The question addressed here is which of 13 crystals of space group I-4 that contain oxygen reaches an elastic constant C33 of 260.5 GPa, with a tolerance of 10.0 GPa. It is answered by calculating the elastic constant C33 with MACE-MPA-0 in MACE, candidate by candidate.

The table below shows the mean nearest-neighbour distance of each candidate, as obtained in earlier calculations.

| candidate | mean nearest-neighbour distance (Å) |
|---|---|
| GaPO4 | 1.596 |
| LaScTaNbO8 | 1.973 |
| ZrHfTiSiO8 | 1.831 |
| Hf2TaAlO8 | 1.908 |
| ZrNbSi2O8 | 1.751 |
| YTaSi2O8 | 1.752 |
| LaTaSi2O8 | 1.758 |
| Cd4SiGeO8 | 1.865 |
| ZrHfNbGeO8 | 1.928 |
| TiSiO4 | 1.664 |
| Cu4SiGeO8 | 1.782 |
| ScHf2TaO8 | 2.013 |
| BAsO4 | 1.522 |

In earlier results for crystals of space group I-4 that contain oxygen, those with a larger mean nearest-neighbour distance have, for the most part, a higher elastic constant C33. The selection of candidates takes this into account. The search begins with GaPO4, for which the calculated elastic constant C33 is 53.3 GPa. With the value too low, Hf2TaAlO8 is chosen next for its larger mean nearest-neighbour distance of 1.908 Å. The calculation returns 314.7 GPa. A linear estimate from the two most recent results places the target near a mean nearest-neighbour distance of 1.843 Å. The closest remaining candidate is ZrHfTiSiO8 (1.831 Å), which yields 266.4 GPa. This is close enough to the target of 260.5 GPa, and the search concludes with this crystal after three runs.